At what biaxial strain in the (001) plane does the strain normal to the plane of RuO2 (rutile) reach 2.237 %, within 0.200 %? To be settled by GFN1-xTB calculations in tblite. The available settings are -3, -1.5, +1.5 and +3 %. No runs are possible between or beyond them.

Starting at +3 % gives -2.299 %. As the value is too low and a crystal that is stretched in a plane usually gets thinner across it, the search moves to +1.5 %. This gives -1.088 %. From a linear estimate the target lies at about -2.6 %. The run at -3 %, as near as is available, gives 2.102 %. This is close enough to 2.237 %, so the search ends here, after three runs.

The table below gives every run, in the order carried out.

```
strain (%)  normal strain (%)
3                      -2.299
1.5                    -1.088
-3                      2.102
```